This search covers 10 crystals with the rock-salt structure. We seek an elastic constant C11 of 143.76 GPa within 10.00 GPa. Each candidate is calculated in turn with PBE in CP2K. Earlier calculations provide the following values of volume per atom.

| candidate | volume per atom (Å³) |
|---|---|
| PtSe | 18.7 |
| TlCl | 35.0 |
| HfP | 17.9 |
| InN | 13.3 |
| BiSe | 29.6 |
| HfAs | 19.9 |
| ScSb | 25.6 |
| TlBr | 39.2 |
| GeTe | 27.3 |
| SiC | 8.3 |

For crystals with the rock-salt structure, volume per atom and elastic constant C11 mostly move in opposite directions in earlier results. A larger volume per atom therefore suggests a lower elastic constant C11.

First, HfP: the elastic constant C11 is 361.71 GPa. Since the value is too high, we try TlCl. Its volume per atom of 35.0 Å³ is larger. The result is 36.52 GPa. Linear estimate: a volume per atom of about 29.4 Å³. Nearest remaining candidate: BiSe, at 29.6 Å³. Result: 113.31 GPa. A linear estimate from the last two results points to a volume per atom near 27.5 Å³. The closest remaining candidate is GeTe (27.3 Å³). Its result is 144.35 GPa. This is the crystal sought. In total, four runs were made.